Sought: a crystal among 10 crystals of space group Cmcm that contain nitrogen whose minimum direct gap is 2.4 eV, within 0.1 eV. The minimum direct gap is obtained with rev-vdW-DF2 in VASP 6.6.1, for one candidate at a time.

Earlier calculations provide the mean nearest-neighbour distance of every candidate. The values are shown below.

```
candidate	mean nearest-neighbour distance (Å)
YGaBN3	1.75
AlGa2N3	1.90
GaInBN3	1.71
AlGaBN3	1.66
AlIn2N3	2.01
AlInBN3	1.69
GaB2N3	1.51
YAlBN3	1.72
AuC2N3	1.32
CuC2N3	1.30
```

A trend known from earlier results for crystals of space group Cmcm that contain nitrogen was used: a larger mean nearest-neighbour distance mostly goes with a smaller minimum direct gap.

The search begins with GaInBN3, which gives 0.7 eV. The last value lies below the target. Moving to a smaller mean nearest-neighbour distance, CuC2N3 (1.30 Å) is calculated, and 2.4 eV is obtained. The target of 2.4 eV is matched within the tolerance by this crystal, and the search was closed after two runs.